Locating a crystal with a set maximum atomic spin moment among crystals that contain tungsten

Which of 11 crystals that contain tungsten has a maximum atomic spin moment of 0.591 μB, within 0.050 μB? Candidates are run in turn with PBE in FLEUR. The crystal structures were relaxed with PBEsol beforehand.

Earlier calculations give the following values of density of states near the Fermi level for the candidates.

| candidate | structure | DOS within 0.2 eV of the Fermi level (states/eV per atom) |
|---|---|---|
| CrW3CN3 | Pm | 0.504 |
| CoPtW6 | P4/mmm | 0.921 |
| Co3W | Cu3Au type | 0.751 |
| TiNiCuW | F-43m | 1.380 |
| VW4N5 | I4/m | 0.528 |
| MnW | CsCl type | 1.499 |
| Al5NiW2 | P4/mmm | 0.564 |
| CoW | WC type | 1.014 |
| AlCu2W | Heusler | 1.112 |
| Co5IrW2 | Amm2 | 0.723 |
| Al5CoW2 | P4/mmm | 0.406 |

For crystals that contain tungsten, earlier results link a higher density of states near the Fermi level to a mostly smaller maximum atomic spin moment. The next candidate is chosen on that basis. CoPtW6 is calculated first and gives 0.279 μB. Too low. Moving to a lower density of states near the Fermi level, Co5IrW2 (0.723 states/eV per atom) is calculated and yields 0.556 μB. That matches the target of 0.591 μB, so this crystal is the one sought. The search is complete after two runs.